Which of 14 crystals of two elements has an estimated Vickers hardness of 60.9 GPa within 0.8 GPa? Candidates are calculated one after the other with r2SCAN in VASP. Values of bulk modulus for each candidate, from earlier calculations, are listed below.

```
candidate        bulk modulus (GPa)
Si13Sn (R3)                   91.73
SiGe7 (Amm2)                  69.11
SiGe (Cm)                     86.20
AlAs (wurtzite)               76.35
SiSn3 (P-4m2)                 51.57
GeC (wurtzite)               188.76
BN (wurtzite)                391.12
InAs (wurtzite)               57.08
Si3Ge (P3m1)                  91.16
GeSn (P-3m1)                  50.92
GaAs (wurtzite)               72.73
AlN (R3m)                    212.49
Si7C (P-4m2)                 111.23
SiSn (P6_3mc)                 64.24
```

In earlier results for crystals of two elements, bulk modulus and estimated Vickers hardness mostly increase together. Candidates are chosen accordingly.

For SiSn, the first candidate, the calculated estimated Vickers hardness is 6.4 GPa. Since the value is below the target, AlN is chosen next for its higher bulk modulus of 212.49 GPa. It yields 20.3 GPa. The result falls short of the target. The next candidate has a higher bulk modulus: BN (391.12 GPa), which gives 61.0 GPa. This is the required crystal. The search is complete after three runs.